# Finding the pressure at which Th5Sb3 (P6_3/mcm) reaches a target volume per atom

I looked for the pressure that brings the volume per atom of Th5Sb3 (P6_3/mcm) to 29.654 Å³, within 0.100 Å³, using r2SCAN+D3(BJ)-ATM in the unnamed plane-wave code and trying one setting after another. Bear in mind that the calculations can be set up at 0, 2, 4 and 8 GPa and at no other settings.

At 0 GPa, the first calculation came out at 30.415 Å³. The value so far was too high, and since pressure lowers the volume per atom, the next setting had to lie on the side that corrects this. I chose 4 GPa, which gave 29.068 Å³.

A linear estimate from the last two runs gives roughly 2.3 GPa, and since 2 GPa is the nearest available setting, I ran that and obtained 29.701 Å³. Since this lies within the tolerance, the search was complete after three runs.